The volume per atom of Cu3AsS4 (P-43m) as a function of biaxial strain in the (111) plane

The aim is to find the biaxial strain in the (111) plane that brings the volume per atom of Cu3AsS4 (P-43m) to 19.71 Å³, to within 0.05 Å³. Calculations use BEEF-vdW in VASP. Only the settings -2, -1, 0, +1 and +2 % are available for runs.

A first run at 0 % returns 19.25 Å³. It is known that stretching a crystal usually gives it more volume. As the current value is too low, the search moves to +1 % and obtains 19.48 Å³. Next, a linear estimate: about +2.0 %. The nearest available setting is +2 %, and it gives 19.71 Å³. Since this falls within the tolerance, no further run is needed.

The following table gives each run in turn, from first to last.

| strain (%) | volume per atom (Å³) |
|---|---|
| 0 | 19.25 |
| 1 | 19.48 |
| 2 | 19.71 |